We seek the biaxial strain in its plane at which Ga5InTe6 (single layer) has an effective electron mass of 0.22 mₑ, to within 0.01 mₑ. The answer comes from PBEsol calculations run in GPAW. No settings other than -2.4, -1.2, 0, +1.2 and +2.4 % can be run.

At 0 %, the first calculation gives 0.36 mₑ.

The value so far exceeds the target. To find the direction, a second run is made at −1.2 %, which gives 0.38 mₑ.

The value went in the wrong direction. The next run, at +1.2 %, lies on the other side and gives 0.29 mₑ.

The last two runs define a straight line that meets the target at roughly +3.1 %. The setting +2.4 % lies closest to this. It gives 0.22 mₑ.

This lies within the tolerance of the target, and the search ends.